The exercise asked which of 12 crystals of space group Cm that contain phosphorus had a minimum direct gap of 0.774 eV, within 0.050 eV. The minimum direct gap was calculated with PBEsol in Quantum ESPRESSO, one candidate at a time.

Earlier calculations had given the formation energy for every candidate. These values are collected in the following table.

```
candidate,formation energy (eV/atom)
Al3Ga2As2P3,-0.45
Al4As3P,-0.46
Al5In3Sb4As2P2,-0.19
Al5In2Sb5P2,-0.17
Al5As3P2,-0.49
Al3Ga2P4N,-0.54
Al2In3As2P3,-0.32
Ga6SbAsP4,-0.32
In5BP6,-0.12
Al4GaB3P8,-0.27
B6PN5,-0.88
Ga5BP6,-0.34
```

For crystals of space group Cm that contain phosphorus, earlier results indicated that a higher formation energy mostly went with a smaller minimum direct gap. We used this to choose among the candidates.

1. The first candidate was Ga5BP6, whose minimum direct gap came out as 1.458 eV.
2. The last value exceeded the target, so In5BP6, with its higher formation energy of -0.12 eV/atom, was calculated next, giving 0.569 eV.
3. The linear estimate from the last two runs was a formation energy of about -0.17 eV/atom. Among the crystals left, Al5In2Sb5P2, at -0.17 eV/atom, was nearest, and its calculation gave 0.408 eV.
4. Contrary to the rule of thumb, the value for Al5In2Sb5P2 lay further from the target, which showed that formation energy alone did not decide the outcome. We continued. Since the value was below the target, the search moved to a lower formation energy with Al2In3As2P3, at -0.32 eV/atom, which gave 0.881 eV.
5. According to a straight line through the two latest points, the target corresponded to a formation energy near -0.29 eV/atom. We chose Al4GaB3P8, whose formation energy of -0.27 eV/atom came closest, and obtained 0.758 eV.

With the value inside the tolerance around the target of 0.774 eV, this crystal was the answer, found after five runs.